A search over share of Se replaced by Te for a target Debye temperature in TlBiSe2 (R-3m)

Aim of this experiment: find the share of Se replaced by Te that brings the Debye temperature of TlBiSe2 (R-3m) to 163.3 K (tolerance 0.6 K). Method: PBEsol, as implemented in VASP. For this question, only the settings 0, 25, 50, 75 and 100 % are open to us in the runs.

We start at 75 % and obtain 164.7 K. This is too high, and one point alone does not tell us which way to move. The second run, at 50 %, gives 168.8 K. The last step took us further from the target. Going to the other side, at 100 %, gives 163.2 K. The result is within the tolerance, which completes the search. In total we made three runs.